At what biaxial strain in the (001) plane does the volume per atom of Ga4Sb2AsP (Cm) reach 24.322 Å³, within 0.050 Å³? Calculations with PBEsol in VASP answer this. The available settings are -1.6, -0.8, 0, +0.8 and +1.6 %. No others can be computed.

A first calculation at 0 % gives 24.708 Å³.

The result is too high, and stretching a crystal usually gives it more volume. So −0.8 % is the next setting. It yields 24.459 Å³.

A linear estimate from the last two points gives about −1.24 %. We run the closest available setting, −1.6 %, and get 24.212 Å³.

−1.6 % and −0.8 % are neighbours, and the target of 24.322 Å³ falls between their results. Neither is close enough. The better of the two is −1.6 %, at 24.212 Å³. Between them, a straight line crosses 24.322 Å³ at about −1.24 %.